Runs with LDA in GPAW are used to find the pressure at which GaSe (P6_3/mmc) reaches a volume per atom of 23.54 Å³. A deviation of up to 0.05 Å³ is accepted. Calculations are available only at 0, 0.5, 1 and 1.5 GPa.

The starting point is 0.5 GPa. There the value is 23.21 Å³. A result that is too low calls for a change of setting. The change is chosen because pressure lowers the volume per atom. 0 GPa is taken next. It yields 23.57 Å³. This value is close enough to the target. The search is complete. An exact value of 23.54 Å³ corresponds to about 0.042 GPa, by interpolation between the runs.